Selecting from crystals of space group Cm by minimum direct gap

The target is a minimum direct gap of 1.34 eV within 0.09 eV. Candidates are 12 crystals of space group Cm, calculated successively with r2SCAN+rVV10 in VASP. Structures were relaxed beforehand with rev-vdW-DF2. Known values of mean atomic mass for all candidates are given below.

\begin{tabular}{lr}
\hline
candidate & mean atomic mass (u) \\
\hline
GaB3P2N2 & 24.01 \\
GeSb2Te3Se & 111.13 \\
AlBN2 & 16.45 \\
AlB3P2N2 & 18.67 \\
CdGe2SnO4 & 55.05 \\
Ge2Sn2Se7S & 80.63 \\
CdSn3O4 & 66.57 \\
Mo4Te7S & 109.09 \\
WMo3Te6Se2 & 116.27 \\
AlB5N6 & 13.76 \\
ZnGeSn2O4 & 54.93 \\
GePb3O4 & 94.78 \\
\hline
\end{tabular}

The choice is guided by earlier results for crystals of space group Cm: those with a higher mean atomic mass mostly have a smaller minimum direct gap. We start with GeSb2Te3Se, whose minimum direct gap comes out as 0.25 eV. This is too low, so a crystal with a lower mean atomic mass follows: CdSn3O4 (66.57 u), giving 1.15 eV. Joining the last two results by a straight line gives a mean atomic mass of about 57.16 u for the target. CdGe2SnO4, with 55.05 u, is nearest and gives 1.35 eV. This crystal fulfils the requirement, and the search is complete after three runs.